**Which of the mercury-doped crystals reaches the wanted substitution energy**

The aim is to find, among 11 mercury-doped crystals, a crystal whose substitution energy is 1.260 eV to within 0.020 eV. The substitution energy was computed with PBE+D3(BJ) in GPAW 26.7.0, one candidate at a time.

Below, the candidates are listed together with their distance to the site's neighbours from earlier calculations.

```
candidate    crystal structure                      defect  mean distance to neighbours (Å)
GaSe                       R3m  Hg-doped, cell of 28 atoms                           2.6580
Al4TeSeS2                 P3m1  Hg-doped, cell of 32 atoms                           2.6471
Ga2In2TeSe3               P3m1  Hg-doped, cell of 32 atoms                           2.6581
Ga4SeS3                     Cm  Hg-doped, cell of 32 atoms                           2.6147
Ga4TeSe2S                 P3m1  Hg-doped, cell of 32 atoms                           2.6264
Ga2SeS                   P-6m2  Hg-doped, cell of 32 atoms                           2.6292
GaIn3Se3S                 P3m1  Hg-doped, cell of 32 atoms                           2.6967
Ga4Se3S                   P3m1  Hg-doped, cell of 48 atoms                           2.5823
Ga3InTe2Se2               P3m1  Hg-doped, cell of 32 atoms                           2.6746
VSbS4                    P-6m2  Hg-doped, cell of 24 atoms                           2.6336
Ga4TeSe3                  P3m1  Hg-doped, cell of 32 atoms                           2.7731
```

Among mercury-doped crystals, a larger distance to the site's neighbours mostly goes with a lower substitution energy, according to earlier results. This guides which candidate to try next.

The search begins with Hg-doped Ga4Se3S. Its substitution energy is 1.366 eV. The value lies above the target. A crystal with a larger distance to the site's neighbours is therefore next: Hg-doped Ga4SeS3, whose distance to the site's neighbours is 2.6147 Å. It gives 1.627 eV. With Hg-doped Ga4SeS3, the result went the wrong way, which means the distance to the site's neighbours is not all that counts. We nevertheless continue the search. Since the result is too high, we moved to a larger distance to the site's neighbours and calculated Hg-doped Ga3InTe2Se2 (2.6746 Å), obtaining 0.772 eV. Fitting a straight line to the last two results gives a distance to the site's neighbours of about 2.6404 Å for the target. The next candidate is Hg-doped Al4TeSeS2 (2.6471 Å), the nearest one remaining, which gives 1.468 eV. The linear estimate based on the last two results is a distance to the site's neighbours of about 2.6553 Å. We therefore calculated Hg-doped GaSe, whose distance to the site's neighbours of 2.6580 Å is the closest among those left, and obtained 1.264 eV. This crystal therefore meets the requirement, and no further candidates need to be calculated.